At which biaxial strain in the (0001) plane does Zr2AlC (P6_3/mmc) have a mean nearest-neighbour distance of 2.478 Å, within 0.001 Å? This is determined with r2SCAN calculations in VASP 6.6.1. The answer must come from runs at -3, -2, -1 and 0 %, since these are the only settings that can be computed.

Starting at 0 % gives 2.486 Å.

The value is too high. Since stretching a crystal usually moves its atoms apart, the next run uses -1 %, which gives 2.477 Å.

The result lies within the tolerance, and no further runs are needed.